Pressure as a control on the mean nearest-neighbour distance of MoH3F3 (R3m)

We ask at which pressure the mean nearest-neighbour distance of MoH3F3 (R3m) reaches 1.8015 Å, within 0.0009 Å, and answer this with calculations using rev-vdW-DF2 in VASP. We restrict the runs to 0, 4, 8 and 12 GPa, and no intermediate settings are computed.

A first run at 4 GPa returns 1.8042 Å. The value so far is too high. Since pressure usually brings the atoms closer together, the search moves to 12 GPa, which gives 1.7943 Å.

From the last two runs, a linear estimate gives about 6.2 GPa. The nearest setting we can use is 8 GPa, which yields 1.7997 Å. Neither 4 GPa nor 8 GPa brings the result within the tolerance, although the target of 1.8015 Å lies between their values. The search therefore reports 8 GPa as the closest, with 1.7997 Å, and estimates from a straight line between the two that the target lies at about 6.4 GPa.

The table below lists every run described above, in the order in which it was made.

| pressure (GPa) | mean nearest-neighbour distance (Å) |
|---|---|
| 4 | 1.8042 |
| 12 | 1.7943 |
| 8 | 1.7997 |